Which strain along [11-20] under uniaxial stress gives MnS (NiAs type) a minimum direct gap of 1.054 eV, within 0.009 eV? We find out by calculation with SCAN in VASP. The atomic positions and cells had already been relaxed with PBE. Runs are available only at -2.4, -1.6, -0.8 and 0 %.

At 0 %, the first run yields 1.114 eV. The search starts at the edge of the range of settings. That first value is already too high. So every remaining candidate lies on one side. Next comes -0.8 %. The result is 1.052 eV. The result is close enough to 1.054 eV. The search is complete after two runs. To hit exactly 1.054 eV, interpolation suggests a setting of about -0.774 %.